The question was at which strain along [001] under uniaxial stress the density of SiPb2C (Pmm2) would be 8.127 g/cm³, with a tolerance of 0.006 g/cm³. It was answered by runs with rev-vdW-DF2 in VASP 6.6.1. The available settings were limited to -3.6, -2.4, -1.2 and 0 %, and no runs were made at other values.

At 0 %, the starting point, the result was 8.044 g/cm³.

The result up to this point was too low. Because stretching a crystal usually lowers its density, the setting was changed to -1.2 %. This gave 8.085 g/cm³.

The straight line through the two most recent results crossed the target near -2.4 %. At -2.4 %, the nearest available setting, the result was 8.128 g/cm³.

This lay within the tolerance, and no further settings were tried.